At which share of Zn replaced by Cd does the lattice parameter c of MgZnO2 (Pm) reach 7.9826 Å, within 0.0400 Å? I answer this with PBEsol calculations in Quantum ESPRESSO. Runs are possible at 0, 33.3, 66.7 and 100 %, and at no settings outside this list.

My first run is at 33.3 % and gives 8.0706 Å. Since the result is too high and one point does not show the direction, I add a run at 100 %. It yields 8.4478 Å. Since the result moved away from the target, I go the other way, to 0 %, and get 7.8725 Å. This search found no setting within the tolerance. The target, 7.9826 Å, lies between the results of the neighbours 0 % and 33.3 %. I keep 33.3 % as the closest, with 8.0706 Å, and a linear estimate between the two gives about 19 %.